# Finding the strain along [1-100] under uniaxial stress that gives La2FeBiO6 (R-3) a chosen volume per atom

For La2FeBiO6 (R-3), the question is at which strain along [1-100] under uniaxial stress the volume per atom reaches 14.86 Å³, within 0.01 Å³. Calculations with MACE-MPA-0 in MACE 0.3.16 answer it one run at a time. Only the following settings can be computed: -1.6, -0.8, 0, +0.8 and +1.6 %.

Starting at −1.6 %, the calculation returns 14.77 Å³.

It is known that stretching a crystal usually gives it more volume. Because the result obtained so far is too low, the next run uses 0 %, and it yields 14.85 Å³. This is close enough to the target of 14.86 Å³, so the search stops after two runs.